To find which of 10 crystals of space group C2/c that contain oxygen has a static permittivity within 1 of 14, I calculated the candidates in turn with PBEsol, using the unnamed code.

Here is the band gap for each candidate, taken from earlier calculations:

\begin{tabular}{lr}
\hline
candidate & band gap (eV) \\
\hline
CaZnSi2O6 & 4.1 \\
NaLiNb2O6 & 3.8 \\
BiO2 & 1.2 \\
Ta2O5 & 3.2 \\
LiNbO3 & 3.6 \\
CaCdSi2O6 & 3.5 \\
ThTi2O6 & 3.2 \\
YNbO4 & 3.6 \\
CaMgSi2O6 & 5.1 \\
LaNbO4 & 3.6 \\
\hline
\end{tabular}

Among crystals of space group C2/c that contain oxygen, a larger band gap has mostly gone with a lower static permittivity in earlier results. I let that steer which candidate to try.

1. For CaMgSi2O6, my first calculation, I got 9.
2. That was too low. I tried CaZnSi2O6 next, with a band gap of 4.1 eV, which is smaller, and found 10.
3. Too low. Next I took LiNbO3, whose band gap is smaller (3.6 eV), and got 20.
4. Joining the last two results with a straight line, I expected the target at a band gap of roughly 3.9 eV. So I took NaLiNb2O6 (3.8 eV) and got 14.

That makes this the crystal I was after, matching 14 closely enough.